### Determination of the share of Fe replaced by Ta at which Fe (bcc) attains a target density of states near the Fermi level

The aim is to find the share of Fe replaced by Ta at which the density of states near the Fermi level of Fe (bcc) equals 0.75 states/eV per atom to within 0.01 states/eV per atom. Calculations were performed with PBEsol in GPAW. Calculations are available only at 0, 3.12, 6.25 and 12.5 %.

The search starts at 3.12 %, with a result of 0.88 states/eV per atom. The result lies above the target. A second run at 0 %, needed to establish the direction, gives 0.93 states/eV per atom. A straight line through the last two runs reaches the target at about 11.2 %. The nearest available setting is 12.5 %, which gives 0.75 states/eV per atom. This meets the target within the tolerance, so the search terminates.